Calculations with PBEsol, performed in Quantum ESPRESSO, are used to locate the pressure at which SiGe (zinc blende) has a maximum zone-centre phonon frequency without LO shift of 414.18 cm⁻¹, within 1.00 cm⁻¹. Calculations are available only at the following settings: 0, 1.5, 3, 4.5 and 6 GPa.

A first calculation at 0 GPa yields 406.79 cm⁻¹. The search began at the very edge of the available settings, and that first result fell short. The next step was therefore 3 GPa, and it produced 420.84 cm⁻¹. On a linear estimate from the last two runs, the target lies near 1.6 GPa. The nearest setting on offer is 1.5 GPa, with a result of 414.02 cm⁻¹. That is close enough to the target of 414.18 cm⁻¹, so the search stops after three runs.